Dependence of the minimum direct gap of WMoTe4 (P-3m1) on biaxial strain in the (0001) plane

At which biaxial strain in the (0001) plane does WMoTe4 (P-3m1) attain a minimum direct gap of 0.80 eV, to within 0.01 eV? This was determined from rev-vdW-DF2 calculations performed with Quantum ESPRESSO 7.5. Calculations are available only at the following settings: -1.6, -0.8, 0, +0.8 and +1.6 %.

We began at 0 %, which yields 0.92 eV.

The result is too high. Because one run does not reveal the trend, a further calculation at −0.8 % was carried out, giving 0.98 eV.

The straight line through the last two points meets the target at roughly +1.60 %. We therefore ran +1.6 %, the nearest available setting, and obtained 0.80 eV.

The result is within the tolerance, so no further runs were required.